### Matching a required elastic constant C13 among crystals of space group I4_1/a

Among 14 crystals of space group I4_1/a, one with an elastic constant C13 of 44.2 GPa, within 2.0 GPa, is sought. Calculations use PET-OMAD-S in UPET 0.3.1, one candidate per run. Earlier calculations give the volume per atom for each candidate:

| candidate | volume per atom (Å³) |
|---|---|
| MoPbO4 | 14.73 |
| CaMoS4 | 22.86 |
| NaIO4 | 14.45 |
| SrWO4 | 14.42 |
| WAsSe4 | 21.32 |
| SrMoS4 | 24.82 |
| CaMoO4 | 12.76 |
| LaAsO4 | 13.59 |
| SrWSe4 | 28.56 |
| VAlO4 | 10.18 |
| CaMoSe4 | 26.25 |
| WPbO4 | 14.85 |
| ZrHfO4 | 10.98 |
| BiPO4 | 11.71 |

Earlier results for crystals of space group I4_1/a show that those with a larger volume per atom mostly have a lower elastic constant C13. This guides the choice of the next candidate.

1. NaIO4 is calculated first and gives 18.2 GPa.
2. VAlO4 follows, chosen for its smaller volume per atom of 10.18 Å³. Result: 70.6 GPa.
3. A straight-line estimate gives a volume per atom of about 12.33 Å³. Of the remaining candidates, CaMoO4 at 12.76 Å³ is nearest. Result: 49.3 GPa.
4. The last two results, joined by a straight line, point to a volume per atom of about 13.38 Å³. Next is LaAsO4 (13.59 Å³): 74.5 GPa.
5. For LaAsO4, the result departs from the target despite its volume per atom. The search goes on. To bring the value down, SrWO4 (volume per atom 14.42 Å³, so larger) is tried: 42.9 GPa.

The target is met within the tolerance, and this crystal ends the search.